Among 11 crystals that contain iron, one is sought whose density equals 9.2 g/cm³ within 0.2 g/cm³. Each candidate is calculated in turn with PET-OMat-S in UPET. For all candidates, the mean atomic mass is available in advance, as shown below.

| candidate | mean atomic mass (u) |
|---|---|
| FeCoNiPt (Pmm2) | 92.14 |
| LaZnFeO4 (R3m) | 46.30 |
| FeF3 (ReO3 type) | 28.21 |
| Fe2Ni5Pt (P4/mmm) | 75.03 |
| FeNi3S8 (R-3) | 40.70 |
| FeCo (WC type) | 57.39 |
| La2FeCoO6 (P-1) | 48.86 |
| Fe2Co3Ge (P-3m1) | 60.19 |
| MnFe2Ni7Pd2 (P4mm) | 65.86 |
| FeRh2Sn (Heusler) | 95.09 |
| Al3FeNi3Ag (P4mm) | 52.59 |

Among crystals that contain iron, a higher mean atomic mass has mostly gone with a higher density in earlier results, and the search makes use of this.

The calculation for FeNi3S8, the first candidate, gives 4.7 g/cm³. Because the last result is too low, the search moves to a crystal with a higher mean atomic mass, namely Fe2Ni5Pt (75.03 u). The result is 10.6 g/cm³. A straight line fitted to the previous two results reaches the target at a mean atomic mass of about 66.88 u. Of those not yet calculated, MnFe2Ni7Pd2 (65.86 u) comes nearest and yields 9.1 g/cm³. Since this result is within the tolerance of the target value, the search among the candidates is complete.